The question here is which pressure gives Rb2WCl6 (Fm-3m) a volume per atom of 26.14 Å³, within 0.20 Å³, and we settled it with PBE calculations in VASP. Calculations are available only at 0, 0.5, 1, 1.5 and 2 GPa, so the answer is limited to these settings.

A first calculation at 0 GPa yields 29.48 Å³. So far the result is too high. Because pressure lowers the volume per atom, the search continued with 1 GPa and obtained 27.43 Å³. A straight line through the last two runs reaches the target at about 1.63 GPa. The nearest available setting is 1.5 GPa, which gives 26.71 Å³. From a straight line through the two latest points, the target should lie at about 1.90 GPa. The closest setting, 2 GPa, gives 26.10 Å³. That is close enough to the target, 26.14 Å³, and the search stops here after four runs.